**Matching a target lattice thermal conductivity at 300 K within crystals that contain magnesium**

Which of these 8 crystals that contain magnesium has a lattice thermal conductivity at 300 K of 6.53 W/(m K), within 0.30 W/(m K)? I answered this with PET-OMAD-S calculations in UPET, one candidate after another. The Debye temperature of each candidate is known from earlier calculations:

<table>
<tr><th>candidate</th><th>structure</th><th>elastic Debye temperature (K)</th></tr>
<tr><td>Ca2MgTe3</td><td>P-3m1</td><td>259.27</td></tr>
<tr><td>MgZnO2</td><td>P3m1</td><td>453.81</td></tr>
<tr><td>Ca2MgSe3</td><td>P-3m1</td><td>332.90</td></tr>
<tr><td>MgCd2Te3</td><td>P3m1</td><td>156.86</td></tr>
<tr><td>Mg2AlAgSe4</td><td>I-42m</td><td>225.44</td></tr>
<tr><td>MgAg2SnS4</td><td>I-42m</td><td>235.95</td></tr>
<tr><td>Mg2Zn2CdTe5</td><td>I-4m2</td><td>188.33</td></tr>
<tr><td>Ca2MgS3</td><td>P-3m1</td><td>468.02</td></tr>
</table>

For crystals that contain magnesium, earlier results suggest that the lattice thermal conductivity at 300 K is mostly higher when the Debye temperature is higher. I pick the next candidate with this in mind.

1. The first run, on Mg2Zn2CdTe5, gives 5.87 W/(m K).
2. Too low, so I move to a higher Debye temperature and pick Mg2AlAgSe4 (225.44 K). The result is 2.52 W/(m K).
3. Against the rule of thumb, Mg2AlAgSe4 takes the value further from the target. So the Debye temperature is not the only factor, and the search continues. To bring the value up I go to a higher Debye temperature: Ca2MgTe3 at 259.27 K gives 4.21 W/(m K).
4. Going by a straight line through the last two results, the target lies near a Debye temperature of 305.71 K. The closest remaining candidate is Ca2MgSe3, at 332.90 K, which gives 6.40 W/(m K).

I stopped here, since this crystal fits the target of 6.53 W/(m K).